We looked for the biaxial strain in the (0001) plane at which the volume per atom of Ga8Se5S3 (P3m1) comes to 22.3 Å³, allowing a tolerance of 0.1 Å³. Each run used PBE+D3(BJ) in the unnamed code. Bear in mind that we can only look at -4.5, -3, -1.5 and 0 %, since those are the settings for which runs can be done here.

A first calculation at 0 % yields 23.3 Å³. The value so far is too high. Since stretching a crystal usually gives it more volume, the next setting to try is −1.5 %, which gives 22.8 Å³. From the last two runs, a linear estimate places the target at about −3.0 %. At −3 %, the closest available setting, the result is 22.3 Å³. That meets the target within the tolerance, which ends the search after three runs.

For reference, here are the runs from this entry in the order in which they were done.

\begin{tabular}{lr}
\hline
strain (\%) & volume per atom (Å³) \\
\hline
0 & 23.3 \\
-1.5 & 22.8 \\
-3 & 22.3 \\
\hline
\end{tabular}